Finding the strain along [110] under uniaxial stress that gives Ti3InN (Pm-3m) a chosen maximum zone-centre phonon frequency without LO shift

The task is to find the strain along [110] under uniaxial stress that brings the maximum zone-centre phonon frequency without LO shift of Ti3InN (Pm-3m) to 610 cm⁻¹, within 2 cm⁻¹. Each run is a vdW-DF-cx calculation in SIESTA. Only the settings 0, +0.75, +1.5 and +2.25 % are open to us.

At 0 %, the first run yields 592 cm⁻¹. The search starts at the edge of the range of settings. That first value is already too low. So every remaining candidate lies on one side. Next comes +0.75 %. The result is 611 cm⁻¹. This meets the target within the tolerance. The search took two runs.